RuGe (CsCl type): density as a function of strain along [001] under uniaxial stress

Which strain along [001] under uniaxial stress gives RuGe (CsCl type) a density of 10.56 g/cm³? The tolerance is 0.01 g/cm³. Runs with PBEsol in GPAW settle this. Runs are available only at the following settings: -2.4, -1.2, 0, +1.2 and +2.4 %.

A first calculation at 0 % yields 10.70 g/cm³. The result up to now is too high. The relevant fact is that stretching a crystal usually lowers its density. This points toward +2.4 %. At +2.4 % the value is 10.56 g/cm³. This is close enough to the target. No further runs are needed.